Search over biaxial strain in the (0001) plane for VBO3 (R-3c): the volume per atom should come to 8.61 Å³ within 0.02 Å³. Calculations: PBEsol, Quantum ESPRESSO. Runs are limited to -2.4, -1.2, 0, +1.2 and +2.4 %.

At 0 % the calculation gives 8.78 Å³. Current value: too high. It is known that stretching a crystal usually gives it more volume. This points to -1.2 % as the next setting, and it gives 8.69 Å³.

On a straight line through the last two runs, the target falls at about -2.3 %. The run at -2.4 %, closest to that, gives 8.60 Å³. That is near enough to 8.61 Å³, so the search ends after three runs.